# Finding the strain along [1-100] under uniaxial stress at which WSiC2 (R3m) reaches a given volume per atom

Consider WSiC2 (R3m). Calculations with PBEsol in VASP 6.6.1 are used to find the strain along [1-100] under uniaxial stress at which its volume per atom equals 11.538 Å³, to within 0.007 Å³. Runs are available only at -0.8, 0, +0.8 and +1.6 %, and no intermediate settings may be used.

We begin at +0.8 % and obtain 11.584 Å³. So far the value is too high. Since stretching a crystal usually gives it more volume, the next setting should lie on the side that corrects this, and we therefore try 0 %, which gives 11.537 Å³. This is within the tolerance of the target, so the search ends here.